# A search over crystals of space group P-4m2 that contain nitrogen for a given density

Among 11 crystals of space group P-4m2 that contain nitrogen, one is sought with a density of 5.791 g/cm³, within 0.100 g/cm³. Since each density must be calculated with PET-MAD-S 1.6 in UPET 0.3.1, the candidates are taken one by one.

The mean atomic mass is already known for each candidate and is listed below.

```
candidate	mean atomic mass (u)
RbTiCuN2	45
In2AsN	80
NaTiCuN2	32
KTiCuN2	36
Sr3Zr3In2N2	79
GaBiN2	77
CsTiCuN2	54
B2PN	17
YAlN2	36
TiAlN2	26
KCuPbN2	68
```

Earlier results for crystals of space group P-4m2 that contain nitrogen show that those with a higher mean atomic mass mostly have a higher density. This guides the choice of the next candidate.

The first candidate is TiAlN2, and its density comes out as 3.763 g/cm³. This is too low, so a crystal with a higher mean atomic mass is chosen next: CsTiCuN2, with a mean atomic mass of 54 u. It gives 5.067 g/cm³. From the last two results, a linear estimate places the target near a mean atomic mass of 70 u. KCuPbN2, with 68 u, is the nearest candidate left and gives 5.806 g/cm³. With this value the target of 5.791 g/cm³ is met within the tolerance, and this crystal is taken as the one sought.